Here we search for the biaxial strain in the (0001) plane that brings the density of La2ScAlO6 (R-3) to 6.03 g/cm³, to within 0.01 g/cm³. Each trial is a calculation with SCAN in VASP 6.6.1. Only -1.6, -0.8, 0, +0.8 and +1.6 % are available as settings for the runs, and any answer must be chosen from among them.

A first run at 0 % gives us 6.16 g/cm³.

Because the current value is too high, we need to push it the other way. Here a basic physical fact helps: stretching a crystal usually lowers its density. Following it, we choose +1.6 % and obtain 6.03 g/cm³. That result is close enough to the target, 6.03 g/cm³, and the search ends after two runs.